Among 12 crystals of space group I4/mmm, we are looking for one with an elastic constant C13 of 57.1 GPa, within 6.0 GPa. We compute the elastic constant C13 for one crystal after another, using MACE-MPA-0 in MACE 0.3.16. Earlier calculations give us the volume per atom of every candidate, as listed here:

```json
[
  {"candidate": "Al3Ru4Mo", "volume per atom (Å³)": 14.001},
  {"candidate": "Co2Cu", "volume per atom (Å³)": 11.336},
  {"candidate": "CaMn2Ga2", "volume per atom (Å³)": 18.591},
  {"candidate": "AlCu5Au2", "volume per atom (Å³)": 13.824},
  {"candidate": "RbLaBi", "volume per atom (Å³)": 42.853},
  {"candidate": "WAs2", "volume per atom (Å³)": 17.821},
  {"candidate": "Ti4TaC5", "volume per atom (Å³)": 10.383},
  {"candidate": "Al2CoRu", "volume per atom (Å³)": 12.655},
  {"candidate": "AlPd8", "volume per atom (Å³)": 15.203},
  {"candidate": "Si2Bi2O", "volume per atom (Å³)": 32.209},
  {"candidate": "Sc2AlInN4", "volume per atom (Å³)": 11.185},
  {"candidate": "HfNb4N5", "volume per atom (Å³)": 11.197}
]
```

Earlier results give a useful rule for crystals of space group I4/mmm: where the volume per atom is larger, the elastic constant C13 is mostly lower. We let this guide the choice.

First up is RbLaBi, with an elastic constant C13 of 8.7 GPa. As the result falls short of the target, Si2Bi2O, with a smaller volume per atom of 32.209 Å³, is calculated next and gives 26.7 GPa. If we draw a straight line through the last two points, the target sits near a volume per atom of 14.232 Å³. The nearest remaining candidate is Al3Ru4Mo, at 14.001 Å³, which gives 168.0 GPa. Too high. CaMn2Ga2, whose volume per atom is 18.591 Å³, is larger in volume per atom and gives 58.6 GPa. That matches the target of 57.1 GPa, and we can stop after four runs.